We ask at which biaxial strain in the (0001) plane the mean nearest-neighbour distance of TiWSe3S (P3m1) reaches 2.489 Å within 0.001 Å, and answer this with PBE+D3(BJ) calculations in VASP. We compute this quantity only at -4.5, -3, -1.5 and 0 %.

A first calculation at 0 % gives 2.499 Å.

Because stretching a crystal usually moves its atoms apart and the present value is too high, we choose -1.5 % as the next setting. It gives 2.489 Å. With this value inside the tolerance around the target of 2.489 Å, the search concludes.